Which of 10 crystals of space group I-42m has a maximum zone-centre phonon frequency without LO shift of 339 cm⁻¹, to within 7 cm⁻¹? To answer this, the maximum zone-centre phonon frequency without LO shift is calculated candidate by candidate with PET-OMAD-S, using UPET.

For every candidate the mean atomic mass is known in advance, and it is given in the table below.

\begin{tabular}{lr}
\hline
candidate & mean atomic mass (u) \\
\hline
NaAg2SbS4 & 61 \\
Zn2InAuSe4 & 95 \\
GaInCu2S4 & 55 \\
Au2HgSiTe4 & 142 \\
Ga4GeSn3 & 88 \\
AlAgHg2Se4 & 106 \\
Cs3TaO8 & 59 \\
Ga4SbAs2P & 73 \\
CdAg2GeSe4 & 90 \\
Li2ZnSnS4 & 41 \\
\hline
\end{tabular}

Earlier results for crystals of space group I-42m show that those with a higher mean atomic mass mostly have a lower maximum zone-centre phonon frequency without LO shift, and this guides the choice of the next candidate. We begin with GaInCu2S4, and the calculation gives 351 cm⁻¹. This is too high, so the next candidate should have a higher mean atomic mass. We choose NaAg2SbS4, whose mean atomic mass is 61 u, and obtain 350 cm⁻¹. The result is above the target, so we continue with Ga4SbAs2P, a candidate with a higher mean atomic mass (73 u), and obtain 347 cm⁻¹. By a straight line through the last two results, the target lies near a mean atomic mass of 105 u. AlAgHg2Se4 comes closest among the rest (106 u) and gives 335 cm⁻¹. With this value inside the tolerance, the crystal sought has been found, and the search ends after four runs.